# Picking one of the crystals of space group Pm-3m that contain sulfur by its density

The goal is a density of 5.83 g/cm³, within 0.20 g/cm³. The candidates are 14 crystals of space group Pm-3m that contain sulfur. We calculate them one after the other with PET-MAD-S 1.6, using UPET 0.3.1.

Each candidate has a known mean atomic mass. You find it in the following table.

| candidate | mean atomic mass (u) |
|---|---|
| Pb4Te3S | 155.46 |
| Pb4TeS3 | 131.57 |
| Ge4SeS3 | 58.21 |
| Pb4SeS3 | 125.49 |
| Sn4Se3S | 92.98 |
| Y4PS3 | 60.35 |
| Lu4Se3S | 121.11 |
| Na3SI | 45.59 |
| Ba3SrS4 | 78.48 |
| Sn4SeS3 | 81.25 |
| CaMg3S4 | 30.15 |
| SrCa3S4 | 42.01 |
| Li8S3O | 13.97 |
| Ca4SO3 | 30.05 |

Earlier results for crystals of space group Pm-3m that contain sulfur show a pattern. Those with a higher mean atomic mass mostly have a higher density. This guides our choice. Candidate 1 is Li8S3O. We get a density of 1.74 g/cm³. The value is below the target. So the next crystal should have a higher mean atomic mass. Sn4Se3S has 92.98 u, and it gives 5.77 g/cm³. This value is close enough to 5.83 g/cm³. We have found our crystal.